The aim is to find the biaxial strain in the (0001) plane at which the strain normal to the plane of GaN (wurtzite) reaches 0.338 %, within 0.070 %. Calculations with PBE in the unnamed code answer this. Each calculation must use one of the settings -1.5, -0.75, +0.75 and +1.5 %. Settings outside this list are not available.

At +0.75 %, the result is -0.335 %.
It is known that a crystal that is stretched in a plane usually gets thinner across it. With the current value too low, this fixes the side on which the next setting lies. The run at -1.5 % gave 0.681 %.
Following a straight line through the two latest results, the target should lie near -0.74 %. The run is made at -0.75 % and yields 0.339 %.
The target was 0.338 %, and this result lies within the tolerance. The search therefore ends.